The question considered here is which strain along [0001] under uniaxial stress brings the band gap of InSe (P-6m2) to 1.28 eV, to within 0.01 eV. It is answered by calculations in VASP with HSE06+D3. Runs were possible at 0, +0.8, +1.6 and +2.4 % only, and the discussion below is confined to these settings.

The first calculation, at 0 %, gives 1.22 eV. An extreme setting was chosen for the first run, and the result falls short of the target. Consequently the search is confined to one side of the range. The next run, at +1.6 %, returns 1.33 eV. The straight line defined by the last two results crosses the target at roughly +0.87 %. The run at +0.8 %, the nearest setting, gives 1.28 eV. With this result, the target of 1.28 eV is met within the tolerance, and the search concludes after three runs.